At which thickness of a film with (110) faces does the mean nearest-neighbour distance of TiAl (P4/mmm) reach 2.7941 Å, within 0.0007 Å? This section answers the question with EAM calculations in LAMMPS. Calculations are available only at 6, 8, 10 and 12 Å.

The first run, at 8 Å, gives 2.8042 Å. Since the result is too high and its dependence on the setting is not yet known, a second run follows at 6 Å. It yields 2.7945 Å. This satisfies the tolerance around the target 2.7941 Å, and the search concludes after two runs.